Which of 14 crystals of space group R3m has a band gap of 4.39 eV, within 0.10 eV? To answer this, the band gap is calculated candidate by candidate at the r2SCAN level using VASP. The calculations employ structures relaxed in advance with PBEsol. Each candidate is listed below together with its mean atomic mass, which is known beforehand.

```json
[
  {"candidate": "TiCrNi2Sb2", "mean atomic mass (u)": 76.79},
  {"candidate": "MgCd3Te2S2", "mean atomic mass (u)": 85.11},
  {"candidate": "Mg3Al2O6", "mean atomic mass (u)": 20.26},
  {"candidate": "ZnHgTeSe", "mean atomic mass (u)": 118.14},
  {"candidate": "AlCuAsCl", "mean atomic mass (u)": 50.23},
  {"candidate": "Zn2Be3Cd2Te7", "mean atomic mass (u)": 91.13},
  {"candidate": "In2SbP", "mean atomic mass (u)": 95.59},
  {"candidate": "Zr2Si3Ge4C", "mean atomic mass (u)": 56.92},
  {"candidate": "MgAlInO4", "mean atomic mass (u)": 32.87},
  {"candidate": "CaZnO2", "mean atomic mass (u)": 34.36},
  {"candidate": "ZrTiPb2O6", "mean atomic mass (u)": 64.95},
  {"candidate": "ZnHg6Te6Se", "mean atomic mass (u)": 150.96},
  {"candidate": "Zn4SnO5", "mean atomic mass (u)": 46.02},
  {"candidate": "Al2TeC", "mean atomic mass (u)": 48.39}
]
```

In the case of crystals of space group R3m, earlier work shows that a higher mean atomic mass is largely associated with a smaller band gap, and the search is steered accordingly. The search starts with MgCd3Te2S2, yielding 0.56 eV. With the value too low, a lower mean atomic mass is sought, and Mg3Al2O6 (20.26 u) is selected. It returns 4.41 eV. This crystal thus satisfies the target, and the search ends after two runs in total.